The question is which of 9 crystals that contain niobium reaches a volume per atom of 20.78 Å³, within 0.40 Å³. We answer it by calculating one candidate after the other with rev-vdW-DF2 in VASP.

The table below lists the mean atomic mass of each candidate, which is already known.

| candidate | mean atomic mass (u) |
|---|---|
| NbReTe2Se2 (P2/m) | 115 |
| Ta2NbReTe8 (P3m1) | 138 |
| NbWO4 (I-4m2) | 57 |
| NbSeS (R-3m) | 68 |
| NbWTe4 (Cm) | 131 |
| Nb2CuRu (P4/mmm) | 88 |
| NbW3TeSe4S3 (Cm) | 99 |
| NbSn2BiO6 (R3) | 64 |
| Nb3Pt3Si2GeSn (Pm) | 111 |

We let earlier results for crystals that contain niobium guide the choice. In those, a higher mean atomic mass mostly came with a larger volume per atom.

Our first candidate, NbReTe2Se2, has a volume per atom of 22.85 Å³. This is too high, so we turn to a crystal with a lower mean atomic mass: NbW3TeSe4S3, whose mean atomic mass is 99 u. It gives 20.53 Å³. This is the crystal we were looking for, and the search ends here after two runs.